The task is to find the biaxial strain in the (001) plane at which TiMo3N4 (P2/m) has a mean nearest-neighbour distance of 2.1501 Å, to within 0.0010 Å, using calculations with PBEsol in Quantum ESPRESSO 7.5. Only -0.8, 0, +0.8 and +1.6 % are available as settings for the runs, and any answer must be chosen from among them.

At 0 %, where we start, the calculation gives 2.1362 Å.
Our current result is too low, and we know that stretching a crystal usually moves its atoms apart. This tells us which side of the range to search, and the next run, with +0.8 %, gives 2.1428 Å.
If we draw a straight line through the two most recent results, it meets the target near +1.68 %. We therefore run at +1.6 %, the closest setting we can use, and get 2.1495 Å.
The result is within the accepted tolerance, so we can stop.